Using PySCF 2.15.1 with LDA, we calculate the ionisation energy of 9 films with (001) faces one at a time, until one reaches 4.657 eV within 0.080 eV. The crystal structures used here had been relaxed beforehand with PBEsol. From earlier calculations, the band gap of each candidate is already known. The values are listed below.

<table>
<tr><th>candidate</th><th>crystal structure</th><th>film</th><th>band gap (eV)</th></tr>
<tr><td>KTlCl2(001)</td><td>–</td><td>12 Å, Tl at the surface</td><td>2.908</td></tr>
<tr><td>RuP4(001)</td><td>P-1</td><td>18.6 Å</td><td>0.374</td></tr>
<tr><td>SnSe(001)</td><td>rock salt</td><td>8.9 Å</td><td>0.174</td></tr>
<tr><td>KCl(001)</td><td>–</td><td>12 Å, K at the surface</td><td>4.861</td></tr>
<tr><td>LiCl(001)</td><td>rock salt</td><td>12.8 Å</td><td>5.881</td></tr>
<tr><td>PbTe(001)</td><td>rock salt</td><td>9.7 Å</td><td>0.759</td></tr>
<tr><td>EuPb2S3(001)</td><td>–</td><td>9 Å, Pb at the surface</td><td>0.305</td></tr>
<tr><td>CsCl(001)</td><td>rock salt</td><td>3.5 Å</td><td>4.275</td></tr>
<tr><td>PbSe(001)</td><td>rock salt</td><td>15.3 Å</td><td>0.553</td></tr>
</table>

To choose among the candidates, we use a trend seen in earlier results for films with (001) faces: those with a larger band gap mostly show a higher ionisation energy. The first candidate is KCl(001), and its ionisation energy comes out as 6.454 eV. That lies above the target, so we look for a smaller band gap. The choice is PbTe(001), whose band gap is 0.759 eV, and the result is 4.833 eV. A linear estimate gives a band gap of about 0.314 eV. Among the remaining candidates, EuPb2S3(001) comes closest at 0.305 eV. It gives 3.973 eV. From a linear estimate based on the last two runs, the target should lie at a band gap near 0.666 eV. The closest candidate left is PbSe(001), with 0.553 eV. Its result is 4.680 eV. With this, the target of 4.657 eV is met, and the search among the crystals ends.